## Search over biaxial strain in the (001) plane for a chosen volume per atom of NbMoC2 (Pmm2)

Calculations with LDA in SIESTA are used to find the biaxial strain in the (001) plane at which NbMoC2 (Pmm2) has a volume per atom of 10.62 Å³, within 0.01 Å³. The set of permitted settings is limited to -0.5, 0, +0.5 and +1 %.

At +1 %, the first run yields 10.76 Å³.

The result is too high, and because stretching a crystal usually gives it more volume, the search moves to 0 %. This run gives 10.62 Å³. With this result inside the tolerance, the workflow finishes after two runs.